# Finding the biaxial strain in the (110) plane that gives CaF2 (fluorite) a chosen strain normal to the plane

The aim is to find the biaxial strain in the (110) plane at which CaF2 (fluorite) has a strain normal to the plane of 1.36 %, within 0.20 %. Each run is an HSE06 calculation in the unnamed plane-wave code. Only -3, -1.5, +1.5 and +3 % are possible as settings for the runs.

The first setting is +3 %, and it gives -2.38 %. So far the result is too low. It is known that a crystal that is stretched in a plane usually gets thinner across it. This points to -1.5 % as the next setting, which gives 1.28 %. This is within the tolerance. The search is complete.